Among crystals that contain selenium, one with the right minimum direct gap

Among 10 crystals that contain selenium, we look for one whose minimum direct gap is 0.999 eV, give or take 0.080 eV, using HSE06@PBE in GPAW 26.7.0 to calculate one candidate after another. Before these calculations, the crystal structures were relaxed with PBEsol.

What is known in advance is the mean atomic mass of each candidate, given in the following table.

| candidate | mean atomic mass (u) |
|---|---|
| Ge8Te4Se3S (C2/m) | 85.03 |
| Na2YSe2F (Cmmm) | 51.97 |
| Mg3Ag2Se4 (P-43m) | 67.17 |
| Ge4Te2SeS (Cm) | 82.09 |
| Zr2Se3S (C2) | 75.24 |
| Mg5ZnSe6 (C2/m) | 55.06 |
| Ga2HgSe4 (I-4) | 93.70 |
| Zn3CdTe3Se (P3m1) | 96.29 |
| Zn3Cd2HgSe6 (P3m1) | 91.28 |
| Pb2SeS (P4/mmm) | 131.36 |

Within crystals that contain selenium, earlier results link a higher mean atomic mass to a smaller minimum direct gap in most cases. That link steers the choice.

The search starts with Pb2SeS, whose minimum direct gap turns out to be 0.472 eV.

The result is too low. Aiming higher, we pick a candidate with a lower mean atomic mass, namely Zn3CdTe3Se with 96.29 u, and obtain 1.002 eV.

That matches the target of 0.999 eV within the tolerance, so the search ends with this crystal.